## Screening crystals that contain ruthenium by density

Using PET-OMat-S in UPET 0.3.1, I calculate the density of 12 crystals that contain ruthenium one at a time until one gives 7.702 g/cm³ within 0.200 g/cm³.

For all candidates, the mean atomic mass is known in advance:

| candidate | mean atomic mass (u) |
|---|---|
| CeFeRuP2 (I-4m2) | 71.80 |
| Ru3WSi2 (P4/mmm) | 90.54 |
| MnRuO4 (Cmmm) | 36.67 |
| Ni9PtRu2 (P4/mmm) | 77.12 |
| Al3Ru2 (P-3m1) | 56.62 |
| Fe3RuC4 (R3) | 39.58 |
| Co2RuSi (Heusler) | 61.76 |
| HoRu2Ge2 (I4/mmm) | 102.47 |
| Sc3RuC4 (Immm) | 35.50 |
| IrRu (P4/mmm) | 146.64 |
| AgRu (P4/mmm) | 104.47 |
| LaRu3Pb2 (P6/mmm) | 142.75 |

Among crystals that contain ruthenium, those with a higher mean atomic mass have mostly shown a higher density in earlier results. I relied on this when selecting candidates. For IrRu, the first candidate, I get 17.239 g/cm³. That is too high, so I take a crystal with a lower mean atomic mass next: MnRuO4, with 36.67 u. It gives 5.740 g/cm³. A linear estimate gives a mean atomic mass of about 55.43 u. The nearest remaining candidate is Al3Ru2 with 56.62 u, and its result is 6.004 g/cm³. The last result falls short, so I turn to CeFeRuP2, whose mean atomic mass of 71.80 u is higher. This gives 7.722 g/cm³. This crystal meets the target of 7.702 g/cm³, which ends the search.